The aim is to find the biaxial strain in the (001) plane at which the minimum direct gap of KLaTi2O6 (P4/mmm) reaches 3.664 eV, within 0.010 eV. This is determined from HSE06 calculations in VASP 6.6.1. All structures had previously been relaxed with PBEsol. The available settings are limited to -2.4, -1.2, 0, +1.2 and +2.4 %.

A first run at 0 % yields 3.552 eV. A second run at +2.4 % is needed to establish the direction, since the first value is too low. It gives 3.438 eV. The last two runs define a straight line that meets the target at about −2.4 %. Running at the nearest available setting, −2.4 %, gives 3.659 eV. The value falls inside the tolerance, which ends the search.